Screening crystals that contain mercury by minimum direct gap

Among 10 crystals that contain mercury, we looked for one with a minimum direct gap of 0.165 eV, allowing 0.030 eV, and evaluated the candidates one by one with r2SCAN in the unnamed code.

Earlier calculations give the formation energy of each candidate, listed below.

| candidate | structure | formation energy (eV/atom) |
|---|---|---|
| HgPbSe2 | P-4m2 | -0.308 |
| Zn3Hg3Se2S4 | P3m1 | -0.545 |
| HgCdTe2 | Pmc2_1 | -0.373 |
| HgCdSe2 | Cm | -0.503 |
| Zn2Cd2HgS5 | R3m | -0.739 |
| ZnHgSe2 | Pmn2_1 | -0.536 |
| MgCd2HgSe4 | I-42m | -0.806 |
| Zn2HgS3 | I2_12_12_1 | -0.570 |
| MgZn2HgTe4 | P-4m2 | -0.580 |
| HgPb3Se4 | R-3m | -0.527 |

For crystals that contain mercury, earlier results show a smaller minimum direct gap mostly where the formation energy is higher, so this trend guides the search.

The first candidate is ZnHgSe2, whose minimum direct gap comes out as 0.339 eV. This is too high, so we turned to a crystal with a higher formation energy: HgCdSe2, whose formation energy is -0.503 eV/atom, gives 0.184 eV. This lies within the tolerance around the target of 0.165 eV, so this crystal is the one sought, found after two runs.